Our goal here: a lattice parameter a of 4.975 Å for ZrO2 (fluorite), within 0.004 Å, by choosing the right pressure. All runs are done with PET-OMAD-S in UPET 0.3.1. Runs can only be done at the following settings: 0, 4, 8, 12 and 16 GPa.

The first run, at 0 GPa, gives 5.061 Å. It helps to remember that pressure usually shortens the lattice parameters. Our value is too high, so 4 GPa is the next setting on the right side, and it gives 5.035 Å. From the last two runs, a linear estimate puts the target at roughly 13.2 GPa. We run at 12 GPa, as close as we can get, and obtain 4.988 Å. Drawing a straight line through the last two results, the target lies near 14.2 GPa. The nearest available setting, 16 GPa, gives 4.967 Å. Between 12 GPa and 16 GPa there is no further setting to try, and neither of them lands within the tolerance of the target. Of the two, 16 GPa comes closest with 4.967 Å. If we draw a straight line between the results, 4.975 Å is reached at about 14.5 GPa.